We calculate the elastic constant C11 of 11 crystals of space group P6_3/mmc one by one with PBE in SIESTA until one reaches 157.27 GPa within 4.00 GPa.

The table below collects the mean nearest-neighbour distance of every candidate from earlier calculations.

| candidate | mean nearest-neighbour distance (Å) |
|---|---|
| Li3As | 2.567 |
| RbLiS | 2.805 |
| Na2S | 2.858 |
| CaAuAs | 2.816 |
| La2Ir2I | 2.981 |
| GaCuO2 | 1.912 |
| KLiS | 2.739 |
| InCuO2 | 1.951 |
| CsLiS | 2.876 |
| Mg | 3.175 |
| Al | 2.844 |

For crystals of space group P6_3/mmc, earlier results link a larger mean nearest-neighbour distance to a mostly lower elastic constant C11, and the search relies on this link.

Our first calculation, for Al, gives an elastic constant C11 of 126.53 GPa.

The result is too low. A smaller mean nearest-neighbour distance points to Li3As, with 2.567 Å, and the calculation gives 93.08 GPa.

For Li3As, the result departs from the target despite the rule of thumb. The mean nearest-neighbour distance alone does not determine the outcome. To bring the result up, we take a crystal with a smaller mean nearest-neighbour distance, namely InCuO2 at 1.951 Å. Its result is 157.94 GPa.

The result matches the target within the tolerance, which identifies this crystal as the one sought.